The question was at which biaxial strain in the (111) plane the volume per atom of ReTeS (F-43m) reaches 22.426 Å³, within 0.050 Å³. I answered it with PET-OMat-S calculations in UPET. The setup allows runs at 0, +1, +2 and +3 %, but not at any other setting.

First I tried 0 % and got 21.761 Å³. With the current value too low, and given that stretching a crystal usually gives it more volume, the sensible next step was +2 %. It produced 22.420 Å³. With that, the target of 22.426 Å³ is met within the tolerance, and the search is done.